This section finds the pressure at which the maximum zone-centre phonon frequency without LO shift of HC5SIO (P2_1/c) comes to 3211 cm⁻¹, within 2 cm⁻¹, using calculations with r2SCAN+D3(BJ) in the unnamed code. Calculations are available only at 0, 1.5, 3, 4.5 and 6 GPa.

The search begins at 0 GPa, which gives 3200 cm⁻¹. At the first setting, which lies at the edge of the range, the value was too low. The search continues on the only side left, with 3 GPa, and the result is 3221 cm⁻¹. On a straight line through the last two runs, the target falls at roughly 1.6 GPa. The next run is therefore at 1.5 GPa, which gives 3211 cm⁻¹. That is close enough to the target of 3211 cm⁻¹, and the search stops here.

The following table gives every run mentioned above, listed in the order they were made.

| pressure (GPa) | max. phonon at Γ, no LO shift (cm⁻¹) |
|---|---|
| 0 | 3200 |
| 3 | 3221 |
| 1.5 | 3211 |